The search covers 8 sheets that contain molybdenum for an ionisation energy of 5.80 eV ± 0.04 eV. Each candidate is calculated separately with r2SCAN+rVV10 in VASP 6.6.1. Geometries come from an earlier relaxation with PBE+D3(BJ).

Earlier calculations give the band gap for each candidate:

```json
[
  {"candidate": "MoTe2", "form": "turned 180°, Te over Te", "band gap (eV)": 1.1},
  {"candidate": "Mo2Se3S", "form": "2 layers", "band gap (eV)": 1.1},
  {"candidate": "MoSe2", "form": "single layer", "band gap (eV)": 1.7},
  {"candidate": "WMoO4", "form": "single layer", "band gap (eV)": 1.3},
  {"candidate": "MoS2", "form": "turned 180°, S over a hollow", "band gap (eV)": 1.4},
  {"candidate": "WMoS4", "form": "single layer", "band gap (eV)": 1.9},
  {"candidate": "WMoSe4", "form": "3 layers", "band gap (eV)": 1.1},
  {"candidate": "MoSeS", "form": "single layer", "band gap (eV)": 1.8}
]
```

For sheets that contain molybdenum, earlier results link a larger band gap to a higher ionisation energy in most cases. This trend guides which candidate comes next.

1. The search starts with MoTe2: ionisation energy is 5.02 eV.
2. MoS2 follows, chosen for its larger band gap of 1.4 eV. Result: 5.62 eV.
3. The result is below target. Next is MoSe2, with a larger band gap of 1.7 eV, giving 5.53 eV.
4. For MoSe2, the result departs from the target despite its band gap. The search goes on. To raise the value, MoSeS (band gap 1.8 eV, so larger) is tried: 5.77 eV.

The result lies within the tolerance, so the search stops at this crystal.